Using VASP with HSE06, I determine which of 13 crystals of three elements has a band gap of 4.047 eV, to within 0.200 eV, by calculating one candidate after another. Before these calculations, I had relaxed the crystal structures with r2SCAN. I use the known mean atomic mass of each candidate, given in this table:

```
candidate  structure  mean atomic mass (u)
HfPtSi          Pnma                133.89
TaNbSe5         P2/m                 95.53
WS2O          P4/mmm                 65.99
MnCdO3        I4/mcm                 43.07
ScAlN2           R3m                 24.99
MgAl2Se4       I-42m                 56.31
ZnGeN2           R3m                 41.51
HfTi7O16          P1                 32.06
AlGaSe2       I4/mcm                 63.66
HfSnS4           I-4                 70.91
SiGe6O8        F-43m                 39.46
SnPb5Se6        P2/m                135.71
Ga2CdSe4         I-4                 81.11
```

I guide the choice by a trend seen in earlier results for crystals of three elements: those with a higher mean atomic mass mostly have a smaller band gap. For the first candidate, AlGaSe2, the result is 0.606 eV. The value is below the target. I move to ScAlN2, whose mean atomic mass is lower (24.99 u), and obtain 4.178 eV. This crystal is the one I was looking for, so the search ends here.